Our question is at what biaxial strain in the (001) plane the band gap of LaSF (P4/nmm) reaches 1.470 eV, allowing a tolerance of 0.010 eV. To answer it, we run calculations with PBEsol in Quantum ESPRESSO 7.5. Only -1.5, 0, +1.5 and +3 % are available as settings for the runs, and any answer must be chosen from among them.

A first run at 0 % gives us 1.289 eV. That lies below the target, and one run alone cannot tell us the direction. A second run at +1.5 % gives 1.375 eV.

If we draw a straight line through the two most recent results, it meets the target near +3.2 %. We therefore run at +3 %, the closest available setting, and get 1.468 eV. That result is close enough to the target, 1.470 eV, and the search ends after three runs.